We now seek, among 12 crystals that contain selenium, a crystal with an effective electron mass of 0.72 mₑ, allowing 0.03 mₑ. The effective electron mass is obtained with PBEsol in VASP 6.6.1 for one candidate after another.

Earlier calculations give the minimum direct gap of every candidate. These values are collected in the following table.

| candidate | minimum direct gap (eV) |
|---|---|
| K5AgSe3 (P-62m) | 1.103 |
| Mg2Zn3CdSe6 (P3m1) | 1.037 |
| CdPb2Se3 (P-3m1) | 0.414 |
| GaInSe3 (C2/m) | 1.044 |
| Zn4Te3Se (P3m1) | 0.609 |
| NaLiAs2Se4 (Cm) | 0.574 |
| Cd5Te2Se2S (Imm2) | 0.419 |
| Cs4SeS4 (P-43m) | 1.587 |
| SrAg2Se2 (P-3m1) | 0.408 |
| Cd4Pb4SeS7 (Cm) | 1.596 |
| CsLaSe2 (R-3m) | 2.318 |
| LiInCd2Se4 (I-42m) | 1.114 |

In earlier results for crystals that contain selenium, the crystals whose minimum direct gap is larger mostly have an effective electron mass that is larger. This trend guides the choice.

We begin with Zn4Te3Se and obtain 0.10 mₑ.

Since the value is too low, the next candidate is LiInCd2Se4, with a larger minimum direct gap of 1.114 eV. Its result is 0.13 mₑ.

To bring the value up, we move to a larger minimum direct gap and take Cd4Pb4SeS7, at 1.596 eV. The calculation gives 0.70 mₑ.

This crystal is therefore the one we were looking for.